The question is which of 16 crystals of the Cu3Au type that contain platinum has a density of 19.977 g/cm³, within 0.200 g/cm³. The density is calculated with PET-OMat-S in UPET 0.3.1, one candidate at a time. The mean atomic mass of each candidate, known in advance, is listed here.

| candidate | mean atomic mass (u) |
|---|---|
| ZnPt3 | 162.66 |
| Ag3Pt | 129.67 |
| TaPt3 | 191.55 |
| MnPt3 | 160.04 |
| Co3Pt | 92.97 |
| CdPt3 | 174.41 |
| Ni3Pt | 92.79 |
| CuPt3 | 162.20 |
| AgPt3 | 173.28 |
| GdPt3 | 185.62 |
| PtRu3 | 124.57 |
| LuPt3 | 190.05 |
| ScPt3 | 157.55 |
| NiPt3 | 160.98 |
| YPt3 | 168.54 |
| LaPt3 | 181.04 |

Among crystals of the Cu3Au type that contain platinum, a higher mean atomic mass has mostly gone together with a higher density in earlier results, and we can use that to pick candidates.

The first candidate is Ag3Pt, and its density comes out at 12.644 g/cm³. That is too low, so the next candidate should have a higher mean atomic mass: TaPt3, with 191.55 u. It gives 19.956 g/cm³. So this crystal is the one, found after two runs.